For GaP (zinc blende), the thickness of a film with (110) faces yielding a minimum direct gap of 1.874 eV to within 0.020 eV is sought. revPBE calculations with GPAW are used for this purpose. Structural relaxation was performed separately, using PBE, before the properties were computed. Only the settings 3.9, 7.8, 11.7 and 15.6 Å were accessible to the calculations.

The search is started at 15.6 Å, where 1.832 eV is obtained. The value from the first run at an extreme setting was found to be too low, which left settings on one side only. 7.8 Å was taken next and gave 1.940 eV. As the target falls between the values obtained at 7.8 Å and 15.6 Å, the setting 11.7 Å is examined, giving 1.881 eV. This satisfies the target of 1.874 eV: at 11.7 Å, a value of 1.881 eV is obtained after three runs.